Matching a chosen transverse speed of sound within a set of crystals that contain hafnium

We calculate the transverse speed of sound of 12 crystals that contain hafnium with PET-OMat-S in UPET 0.3.1, one candidate at a time, until one comes within 0.06 km/s of 2.38 km/s.

For reference, the candidates and their volumes per atom from earlier calculations are:

```
candidate	structure	volume per atom (Å³)
HfTa4NbC4	C2/m	13.2
ZrHf2CN2	I4/mmm	12.1
Sr3HfMn2O9	P4/mmm	12.6
ZrHf4C5	I4/mmm	12.6
Hf3Ti2CrN6	Pm	10.6
Hf6VSiC4	P-6m2	14.8
HfTiNbRuN4	P2/m	10.6
Hf2GaRh	Pmmm	17.9
HfVO4	Pmc2_1	18.6
ZrHf2Cr3N6	Amm2	10.6
ZrHf2Sn3N8	C2/m	13.6
HfSe	NiAs type	19.3
```

For crystals that contain hafnium, earlier calculations suggest that as volume per atom rises, transverse speed of sound tends to fall. The choice of the next candidate follows this trend.

We start with ZrHf2Sn3N8, which gives 3.45 km/s. Too high, so we pick a candidate with a larger volume per atom. HfVO4 has 18.6 Å³ and gives 2.35 km/s. This crystal meets the target within the tolerance. The search took two runs in total.